In this search, the setting that changes is the pressure, and the goal is a lattice parameter a of 5.526 Å for Si5Ge3 (P-43m), within 0.002 Å. All runs use PBEsol in GPAW. It helps to keep in mind that the calculations cover just 0, 0.5, 1, 1.5 and 2 GPa, and nothing beyond these settings.

A first calculation at 1 GPa yields 5.506 Å.

The value so far is too low. Since pressure usually shortens the lattice parameters, the next setting to try is 0 GPa, on the side this points to. It gives 5.527 Å.

The value now falls within the accepted range around the target, so the search is complete after two runs.